**Which of the crystals that contain carbon reaches the wanted mean nearest-neighbour distance**

Task: among 12 crystals that contain carbon, find one whose mean nearest-neighbour distance is 2.116 Å, within 0.010 Å. The mean nearest-neighbour distance comes from PBEsol calculations in GPAW, done one at a time.

For each candidate, the mean atomic mass is already available:

```
candidate            mean atomic mass (u)
Zr3CN2 (C2/m)                       52.28
Be2C (antifluorite)                 10.01
Si4GeSnC2 (I-4)                     40.96
TiNb3CN3 (P4/mmm)                   47.58
VSiC2 (P6_3mc)                      25.76
InBC (P6_3/mmc)                     45.88
GaFe3C (Pm-3m)                      49.85
TaV4WC6 (P-6)                       53.39
Si2GeSnC2 (Cm)                      45.26
Ge2Sn3C3 (Cmm2)                     67.18
Ti2HC (R-3m)                        27.19
HfMoCN (R3m)                        75.11
```

For crystals that contain carbon, earlier results show that the mean nearest-neighbour distance is mostly larger where the mean atomic mass is higher. This helps in choosing which candidate to try.

TaV4WC6 is calculated first. The result is 2.127 Å. The result is above the target. A crystal with a lower mean atomic mass is next, Zr3CN2 at 52.28 u, and it gives 2.279 Å. Contrary to the rule of thumb, Zr3CN2 takes the value away from the target. So the mean atomic mass does not settle everything. The search proceeds. Since the value is too high, Ti2HC is chosen next for its lower mean atomic mass, 27.19 u. It gives 2.113 Å. That settles it: this is the crystal that was looked for.